Calculations with PBEsol in VASP are used to determine the share of Ga replaced by Al at which the lattice parameter a of GaBN2 (R3m) equals 2.8463 Å, within a tolerance of 0.0020 Å. Runs are available at 0, 33.3, 66.7 and 100 % and at no other settings.

The run at 0 % serves as a starting point and gives 2.8812 Å. An initial value above the target, obtained at the limit of the range, left settings on only one side to try. Next was 33.3 %: 2.8670 Å. According to a straight line through the last two points, the target lies at roughly 82 %. At 66.7 %, the nearest available setting, the value is 2.8556 Å. A straight line through the last two runs reaches the target at about 94 %. The nearest available setting is 100 %, which gives 2.8467 Å. The result falls within the tolerance, and the search stops after four runs.